The question is at which strain along [1-100] under uniaxial stress the minimum optical phonon frequency of WN (WC type) reaches 451.1 cm⁻¹, within 2.0 cm⁻¹. Calculations with PBE in VASP 6.6.1 answer it. Calculations are available only at 0, +1.2, +2.4 and +3.6 %, so the answer must be chosen from these settings.

The search begins at +2.4 % with a value of 429.7 cm⁻¹. The result lies below the target, but one run cannot tell which way the setting should move. A run at 0 % gives 450.3 cm⁻¹. This agrees with the target of 451.1 cm⁻¹ within the tolerance, so the search ends after two runs.